Calculations with r2SCAN in VASP 6.6.1 are used to find which of 13 films that contain yttrium has an ionisation energy of 3.9 eV, within 0.2 eV. They are made for one candidate at a time.

The table below lists the band gap of each candidate, as known from earlier calculations.

```json
[
  {"candidate": "YCrO3(001)", "crystal structure": "Pnma", "film": "5.2 Å", "band gap (eV)": 1.405},
  {"candidate": "YNbO4(010)", "crystal structure": "Imm2", "film": "6.6 Å", "band gap (eV)": 4.653},
  {"candidate": "NaYS2(11-20)", "crystal structure": "R-3m", "film": "5.9 Å", "band gap (eV)": 2.035},
  {"candidate": "YCN(010)", "crystal structure": "C2/m", "film": "9.3 Å", "band gap (eV)": 0.534},
  {"candidate": "YSc2In2N5(010)", "crystal structure": "Imm2", "film": "6.9 Å", "band gap (eV)": 1.219},
  {"candidate": "YAsO4(110)", "crystal structure": "I4_1/amd", "film": "10.0 Å", "band gap (eV)": 4.274},
  {"candidate": "YSc2InN4(100)", "crystal structure": "I4/mmm", "film": "9.3 Å", "band gap (eV)": 1.382},
  {"candidate": "YGaIn2N4(010)", "crystal structure": "Cm", "film": "3.6 Å", "band gap (eV)": 1.782},
  {"candidate": "Y2ScAlO6(11-20)", "crystal structure": "P-6m2", "film": "3.5 Å", "band gap (eV)": 4.088},
  {"candidate": "YTlS2(11-20)", "crystal structure": "R-3m", "film": "4.0 Å", "band gap (eV)": 2.900},
  {"candidate": "PaYO4(110)", "crystal structure": "I4_1/amd", "film": "5.7 Å", "band gap (eV)": 3.322},
  {"candidate": "YH2Cl(11-20)", "crystal structure": "P6/mmm", "film": "7.6 Å", "band gap (eV)": 2.312},
  {"candidate": "YScN2(010)", "crystal structure": "C2/m", "film": "9.9 Å", "band gap (eV)": 1.033}
]
```

In earlier results for films that contain yttrium, the crystals whose band gap is larger mostly have an ionisation energy that is higher. This trend guides the choice.

The first candidate is PaYO4(110), whose ionisation energy comes out as 4.8 eV. This is too high, so the next candidate should have a smaller band gap: YH2Cl(11-20), with a band gap of 2.312 eV. It gives 5.5 eV. With YH2Cl(11-20) the value moved the wrong way. The band gap guides the search, but it does not decide everything, and we carry on. To bring the value down, we move to a smaller band gap and take YScN2(010), at 1.033 eV. The calculation gives 3.2 eV. Joining the last two results by a straight line, we expect the target at a band gap of about 1.422 eV. Among those left, YCrO3(001) (1.405 eV) is nearest and gives 4.7 eV. A straight line through the last two results puts the target at a band gap of about 1.207 eV. Of the remaining candidates, YSc2In2N5(010) comes nearest, at 1.219 eV, and it gives 4.0 eV. At 4.0 eV, YSc2In2N5(010) meets the target of 3.9 eV, so the search is complete.